The aim is to find the pressure at which KNaFeF4 (I4mm) has a density of 3.44 g/cm³, to within 0.03 g/cm³. Calculations were performed with PBEsol using the unnamed plane-wave code. The search is restricted to the computed settings, namely 0, 3, 6, 9 and 12 GPa.

At 0 GPa, the initial calculation yields 3.12 g/cm³.
As pressure raises the density, and the value obtained so far was too low, the search continued with 3 GPa. The result was 3.29 g/cm³.
A straight line through the last two runs reaches the target at about 5.6 GPa. The nearest available setting is 6 GPa, which gives 3.44 g/cm³.
This is within the tolerance, and the search ends here.